Which of these 13 crystals that contain gold has a mean nearest-neighbour distance of 2.891 Å, within 0.008 Å? I calculated the mean nearest-neighbour distance one candidate at a time with PET-OMat-S in UPET. Here is the known mean atomic mass for every candidate:

| candidate | structure | mean atomic mass (u) |
|---|---|---|
| AlAgAu5Sn | R3m | 154.80 |
| Au2P | cubic Laves | 141.64 |
| Sr2Au2BiAs | Amm2 | 142.18 |
| AuPd5Sn2 | Amm2 | 120.81 |
| InAu | Cmmm | 155.89 |
| CoAu | P4/mmm | 127.95 |
| CuAuSn2 | Pmma | 124.48 |
| AuPO2 | R-3m | 64.99 |
| FeAuPd6 | P4/mmm | 111.42 |
| AgAu2Pd2Pt | Amm2 | 151.62 |
| Au3SiSn3 | Cm | 139.30 |
| AuPd3Sn4 | C2/m | 123.88 |
| In4NiAu | P4/mmm | 119.16 |

Earlier results for crystals that contain gold show that those with a higher mean atomic mass mostly have a larger mean nearest-neighbour distance as well. That guides which candidate to try.

1. AuPd5Sn2 goes first and comes out at 2.822 Å.
2. The result is below the target, so the next candidate should have a higher mean atomic mass. CuAuSn2 has 124.48 u and comes out at 2.720 Å.
3. With CuAuSn2, the result moved off target despite its mean atomic mass. The search goes on. To bring the value up, I go to a crystal with a higher mean atomic mass: Sr2Au2BiAs (142.18 u). It gives 2.962 Å.
4. A straight line through the last two results puts the target at a mean atomic mass of about 136.99 u. Among the remaining candidates, Au3SiSn3 comes nearest, at 139.30 u. It gives 2.700 Å.
5. That's too low, so next is a crystal with a higher mean atomic mass: Au2P, at 141.64 u. It gives 2.888 Å.

This result fits, so this crystal is the answer and the search ends.